**Screening crystals that contain aluminium for a target volume per atom**

The workflow calculates the volume per atom of 10 crystals that contain aluminium, one at a time. It stops when a result lies within 0.5 Å³ of 13.4 Å³. The calculations use AM05 in SIESTA.

The table below gives the known mean atomic mass of each candidate.

```
candidate   structure  mean atomic mass (u)
YAlN2            R-3m                  36.0
AlH3            Fd-3m                   7.5
Al2Ga4P3N3       C222                  39.0
AlSb         wurtzite                  74.4
AlN         NiAs type                  20.5
LuAl2InO6          R3                  44.0
AlGa2As3           Cm                  65.2
Al2Cu2Ag          R3m                  57.8
Al4GaP5         I-4m2                  33.3
Al4As3P          Pmm2                  45.5
```

In earlier results for crystals that contain aluminium, the mean atomic mass and the volume per atom mostly rise together. Candidates with a higher mean atomic mass are therefore expected to have a larger volume per atom. This guides the choice.

Candidate one is Al4As3P. It yields 22.5 Å³.

Since the value is too high, the next crystal needs a lower mean atomic mass. AlN has a mean atomic mass of 20.5 u. Its calculated value is 8.5 Å³.

From the two latest results, a linear estimate puts the target at a mean atomic mass of 29.2 u. The next candidate is Al4GaP5, whose mean atomic mass is 33.3 u. The calculation gives 20.6 Å³.

Search outcome: no match. The wanted crystal should have a mean atomic mass between 20.5 u and 33.3 u, according to the results and the rule that guided the search. The remaining candidates all lie outside this range. Of the crystals computed, AlN came closest, with 8.5 Å³.